Finding a wanted shear modulus among crystals of space group Cm

The search covers 10 crystals of space group Cm. The goal is a shear modulus of 27.48 GPa within 3.00 GPa, calculated for each candidate in turn with PET-OMat-S in UPET. The following table shows, for each candidate, the mean nearest-neighbour distance that earlier calculations report.

| candidate | mean nearest-neighbour distance (Å) |
|---|---|
| Al5InSb4As2 | 2.593 |
| AlInBAs3 | 2.268 |
| YSc4AlN6 | 2.212 |
| In5BiSb4 | 2.880 |
| CrNi10W | 2.479 |
| Ga2BSbAs2 | 2.282 |
| GeSn6C5 | 2.242 |
| InB4Sb5 | 2.349 |
| VSi5SnC5 | 1.955 |
| Si8Ge3Sn | 2.398 |

We pick candidates with a simple rule that holds for crystals of space group Cm: a larger mean nearest-neighbour distance usually comes with a lower shear modulus.

The first candidate is In5BiSb4, and its shear modulus comes out as 13.95 GPa.

Since the value falls short of the target, Al5InSb4As2 comes next, with a smaller mean nearest-neighbour distance of 2.593 Å. It gives 28.97 GPa.

That matches the target of 27.48 GPa, and the search ends after two runs.